**Searching crystals of space group R3m for a target minimum direct gap**

One at a time, 9 crystals of space group R3m are calculated with r2SCAN+D3(BJ) in the unnamed code until one shows a minimum direct gap of 1.956 eV, within 0.100 eV. Earlier calculations provide the volume per atom for every candidate, as collected in the following table.

| candidate | volume per atom (Å³) |
|---|---|
| GaSe | 24.54 |
| Sc3ZnGaCdO8 | 11.95 |
| Si4GeC5 | 10.54 |
| ZnSnSe2 | 27.10 |
| WS2 | 17.96 |
| Al2SbP | 24.40 |
| Cd5Te2Se2S | 30.03 |
| ZrSi4C5 | 11.37 |
| InSe | 29.56 |

For crystals of space group R3m, earlier results indicate that the minimum direct gap is mostly smaller where the volume per atom is larger. The search uses this as a guide.

For Al2SbP, the first candidate, the result is 0.926 eV. That is too low, so a crystal with a smaller volume per atom comes next: Sc3ZnGaCdO8, whose volume per atom is 11.95 Å³. It gives 3.332 eV. By a linear estimate from the last two results, the target corresponds to a volume per atom of about 19.07 Å³. The closest remaining candidate, WS2 at 17.96 Å³, gives 1.978 eV. The crystal thus meets the target within the tolerance, and the search ended.